**Si (I4/mmm): share of Si replaced by Ge required for a given lattice parameter a**

Problem: at which share of Si replaced by Ge does the lattice parameter a of Si (I4/mmm) reach 6.6409 Å, within 0.0200 Å? Calculations with LDA in CP2K answer this. Admissible settings: 0, 37.5, 62.5, 87.5 and 100 %. No intermediate values can be computed.

A first calculation at 62.5 % returns 6.7395 Å. Since the value exceeds the target and one run gives no direction, the next run is at 87.5 %. The result is 6.8075 Å. A line through the last two points meets the target at about 26 %. The run at 37.5 %, the nearest setting, yields 6.6757 Å. Since the last step fell short, 0 % is tried next. The result is 6.5876 Å. Result: no setting is within the tolerance. The target 6.6409 Å is bracketed by the neighbours 0 % and 37.5 %, but both miss it. Closest: 37.5 %, with 6.6757 Å. Linear estimate for the target: about 23 %.

The following table gives all runs in chronological order.

| share replaced (%) | a (Å) |
|---|---|
| 62.5 | 6.7395 |
| 87.5 | 6.8075 |
| 37.5 | 6.6757 |
| 0 | 6.5876 |